The target is a mean nearest-neighbour distance of 2.546 Å, with a tolerance of 0.030 Å, among 11 crystals of space group P3m1. Each candidate is calculated in turn with rev-vdW-DF2 in VASP. Already available for all candidates is the mean atomic mass, given in this table.

| candidate | mean atomic mass (u) |
|---|---|
| Ti2Te3Se | 92.92 |
| Ga2B4P3N3 | 26.47 |
| TiSnTe2Se2 | 96.62 |
| VGe2SbS5 | 53.14 |
| Ga2InSbN2 | 67.34 |
| Mo4SeS | 82.47 |
| TiWTe2Se2 | 107.47 |
| Ta5Ge3Sn3C5 | 96.18 |
| TiSi5SnC5 | 30.59 |
| TaMoSnSe6 | 96.60 |
| WSnTe2S2 | 103.64 |

Among crystals of space group P3m1, a higher mean atomic mass has mostly gone with a larger mean nearest-neighbour distance in earlier results, and the search uses this as a guide. The first candidate is TiSi5SnC5, and its mean nearest-neighbour distance comes out as 1.984 Å. The result falls short of the target. Moving to a higher mean atomic mass, the next candidate is Mo4SeS (82.47 u), which gives 2.540 Å. For Mo4SeS, the result of 2.540 Å meets the target. In total, two runs were needed.